For NbAl5AgW2 (Fmm2), we want the biaxial strain in the (100) plane that gives a density of 8.16 g/cm³ within 0.01 g/cm³. Calculations with r2SCAN in GPAW settle this. Keep in mind that runs can be done only at -1, -0.5, 0, +0.5 and +1 %.

The first run, at +0.5 %, gives 8.08 g/cm³. The value so far is too low. Since stretching a crystal usually lowers its density, the next run uses -0.5 %, which gives 8.16 g/cm³. That is within the tolerance, which ends the search after two runs.